**Worked example: choosing from films with (111) faces by ionisation energy**

We are given 12 films with (111) faces and wish to find one whose ionisation energy lies within 0.2 eV of 3.5 eV. The ionisation energy is computed for a single candidate at a time, with HSE06@PBE in GPAW. Before these calculations were made, each structure was relaxed using r2SCAN. The following table lists the band gap of the candidates, as found in earlier calculations.

| candidate | crystal structure | film | band gap (eV) |
|---|---|---|---|
| Si(111) | diamond | 9.4 Å, H-capped | 1.7 |
| Cs2ZrI6(111) | Fm-3m | 20.0 Å | 3.1 |
| Li2Se(111) | antifluorite | 17.4 Å | 4.0 |
| K2S(111) | antifluorite | 12.7 Å | 3.0 |
| Mg3P2(111) | Pn-3m | 10.4 Å | 2.1 |
| Cs2SnBr6(111) | Fm-3m | 6.2 Å | 2.9 |
| Cs2SnCl6(111) | Fm-3m | 18.6 Å | 4.1 |
| CaF2(111) | fluorite | 9.4 Å | 8.7 |
| Mg2Si(111) | antifluorite | 14.6 Å | 0.9 |
| Cs2PtI6(111) | Fm-3m | 13.0 Å | 1.5 |
| Li2O(111) | antifluorite | 5.3 Å | 4.2 |
| Ca2Si(111) | antifluorite | 4.1 Å | 1.0 |

We are guided by earlier results for films with (111) faces: within this group, a larger band gap mostly goes with a higher ionisation energy.

1. Starting with K2S(111), the calculation gives 3.9 eV.
2. The result is above the target. The next candidate should have a smaller band gap, and Cs2SnBr6(111), at 2.9 eV, gives 7.1 eV.
3. The result for Cs2SnBr6(111) moved away from the target, against the rule of thumb, so the band gap is not all that counts. The search goes on. Since the value is too high, we choose Mg2Si(111), with a smaller band gap of 0.9 eV, and obtain 3.5 eV.

This is the crystal we were looking for, so the search ends here.